# Finding the strain along [0001] under uniaxial stress that gives SiC (R3m) a chosen density

The question here is at which strain along [0001] under uniaxial stress the density of SiC (R3m) reaches 3.192 g/cm³, to within 0.005 g/cm³. We answer it with r2SCAN calculations in the unnamed code. Runs were not possible at arbitrary settings. We could use -2, -1, 0, +1 and +2 % and no others.

A first run at 0 % returns 3.222 g/cm³.

The result so far is too high. Since stretching a crystal usually lowers its density, the next setting should lie on the side that corrects this, so we ran +1 %, which gave 3.195 g/cm³.

This result meets the target within the tolerance, so we stopped the search at this point.